At what biaxial strain in the (0001) plane does ZnCdSn2O6 (R3) have a minimum direct gap of 1.316 eV, within 0.006 eV? Calculations with PBEsol in VASP answer this. The data cover the settings -0.5, 0, +0.5 and +1 % and no others.

Starting at 0 % yields 1.279 eV.

This is too low. A single run does not show which way to go, so a second run is made at -0.5 %. It gives 1.313 eV. Here the result is close enough to 1.316 eV to fall within the tolerance, which ends the search.